**A crystal of specified mean nearest-neighbour distance from crystals of space group P3m1**

Target: a mean nearest-neighbour distance of 2.141 Å within 0.020 Å, among 12 crystals of space group P3m1. Each candidate is calculated in turn with LDA in GPAW. Each candidate's mean atomic mass is known beforehand and listed below.

```
candidate   mean atomic mass (u)
Mg2TeSe                       64
WMoGe                        117
Al3AsP2                       36
ZnCuO2                        40
NbWTeSe3                     107
SiGe2Sn                       73
InBAsP                        58
SiGe6Sn                       73
In3NiPd                      102
ZrHfCN                        74
ZnBeS2                        35
TaSi3Ge2C2                    54
```

In earlier results for crystals of space group P3m1, the mean nearest-neighbour distance is mostly larger where the mean atomic mass is higher. Candidates are chosen accordingly. The search starts with SiGe2Sn, whose mean nearest-neighbour distance comes out as 2.454 Å. To bring the value down, ZnCuO2 with a lower mean atomic mass (40 u) is calculated next: 1.912 Å. A linear estimate from the last two results places the target near a mean atomic mass of 54 u. The closest remaining candidate is TaSi3Ge2C2, at 54 u, giving 2.047 Å. By a straight line through the last two results, the target lies at a mean atomic mass of about 64 u. Mg2TeSe (64 u) is nearest and yields 2.598 Å. The last two results, joined by a straight line, reach the target at a mean atomic mass of about 56 u. Of the remaining crystals, InBAsP with 58 u is closest. It gives 2.131 Å. With the result inside the tolerance of the target, this crystal is the one sought. The search took five runs.